For ZnHg3TeSe2S (Pm), we look for the biaxial strain in the (001) plane that gives a volume per atom of 27.40 Å³ (within 0.06 Å³). Calculations with Stillinger-Weber in LAMMPS 22 Jul 2025 will tell us. Our choice is limited to -2, -1, 0, +1 and +2 %. Any other setting is outside what we can compute.

We start at +2 %. The result is 27.70 Å³. So far the value is too high. Since stretching a crystal usually gives it more volume, the search moves to +1 %. That run gives 27.41 Å³. This is within the tolerance, and the search ends. In total we made two runs.